Wanted is the pressure at which the volume per atom of In4AsN3 (Pmm2) comes to 18.204 Å³, give or take 0.200 Å³. The answer comes from calculations with PET-OMat-S in UPET. The available settings are limited to 0, 5, 10 and 20 GPa.

A first calculation at 5 GPa yields 17.865 Å³.

So far the value is too low. It is known that pressure lowers the volume per atom. This points to 0 GPa as the next setting. The result is 18.764 Å³. The results for 0 GPa and 5 GPa lie on either side of 18.204 Å³. These are neighbouring settings. Neither falls within the tolerance. The closer result comes from 5 GPa: 17.865 Å³. A straight line between them would reach 18.204 Å³ near 3.1 GPa.